Using r2SCAN+rVV10 in VASP 6.6.1, the biaxial strain in the (001) plane is varied until the minimum direct gap of ZnSn3O4 (Pmm2) lies within 0.007 eV of 2.038 eV. Relaxation of the crystal structures had been done beforehand with PBE+D3(BJ). Runs are possible at 0, +1, +2 and +3 % only, so the answer has to be one of these settings.

With the setting at 0 %, the first result is 1.901 eV. A value below the target came from the very first run, which used an extreme setting. Only the settings on the opposite side are left, and +1 % is tried next, giving 1.979 eV.

A straight line through the last two runs reaches the target at about +1.8 %. The nearest available setting is +2 %, which gives 2.001 eV. The last two runs, joined by a straight line, point to about +3.7 %. The run is made at +3 %, the nearest available setting, with a result of 2.034 eV. This is within the tolerance, and the search ends after four runs.